Screening crystals of space group I-42m that contain nitrogen for a target band gap

The search covers 9 crystals of space group I-42m that contain nitrogen for a band gap of 2.043 eV ± 0.090 eV. Each candidate is calculated separately with r2SCAN in the unnamed plane-wave code. Known mean atomic mass for all candidates is listed below.

```
candidate  mean atomic mass (u)
BeAl2SiN4                  18.4
Ga4CN2O                    41.9
Al4CN2O                    20.5
MgGa2SiN4                  31.0
ZnGa2SnN4                  47.4
ZnGa2SiN4                  36.1
HfZnGa2N4                  54.9
ZnGa2GeN4                  41.7
In4CN2O                    64.4
```

Earlier results for crystals of space group I-42m that contain nitrogen mostly pair a higher mean atomic mass with a smaller band gap. The next candidate is chosen on that basis. In4CN2O is calculated first and gives 0.000 eV. The value is too low. ZnGa2SiN4, whose mean atomic mass is lower at 36.1 u, gives 3.001 eV. From a straight line through the last two points, the target lies at a mean atomic mass of roughly 45.1 u. ZnGa2SnN4, with 47.4 u, comes closest and gives 1.082 eV. Linear estimate: mean atomic mass near 41.7 u. The nearest remaining candidate, ZnGa2GeN4 at 41.7 u, gives 2.093 eV. The result lies within the tolerance, so the search stops at this crystal.